Target: a mean nearest-neighbour distance of 2.2397 Å within 0.0007 Å for Sc4AlIn2N7 (R3m). Variable: strain along [0001] under uniaxial stress. Calculations: PBE, VASP 6.6.1. Only the settings -1.5, -0.75, 0, +0.75 and +1.5 % are available for calculation.

Run 1 (+1.5 %): 2.2430 Å. It is known that stretching a crystal usually moves its atoms apart. With the value too high, the search moves to +0.75 %, which gives 2.2395 Å. The target is 2.2397 Å, and this result is within the tolerance. Total: two runs. Interpolation between the runs places exactly 2.2397 Å at about +0.793 %.